A computational search of crystals of two elements for a specified maximum zone-centre phonon frequency without LO shift

This search targets a maximum zone-centre phonon frequency without LO shift of 425 cm⁻¹, within 30 cm⁻¹, among 13 crystals of two elements. Each candidate is calculated separately with SevenNet-l3i5 in SevenNet 0.13.0.

The following table gives the known mean atomic mass of every candidate.

```
candidate           mean atomic mass (u)
CoPt (WC type)                       127
Bi3Sb5 (Cm)                          154
NbCu (CsCl type)                      78
Au2Se3 (Fdd2)                        126
Co6Cu (Cmcm)                          60
FePt3 (Cu3Au type)                   160
Hf2Cu (I4/mmm)                       140
KN3 (R-3m)                            20
Ta3Nb (Fm-3m)                        159
Fe5Mo3 (Im-3m)                        71
Si9Sn (I-4m2)                         37
SiC (wurtzite)                        20
Ge7Sn (P3m1)                          78
```

Among crystals of two elements, previous calculations indicate that those with a higher mean atomic mass tend to have a lower maximum zone-centre phonon frequency without LO shift. The search uses this trend.

The first candidate is Co6Cu, with a maximum zone-centre phonon frequency without LO shift of 334 cm⁻¹. Since the value lies below the target, we choose Si9Sn, a crystal with a lower mean atomic mass (37 u). It returns 444 cm⁻¹. This is the crystal sought, and the search ends after two runs.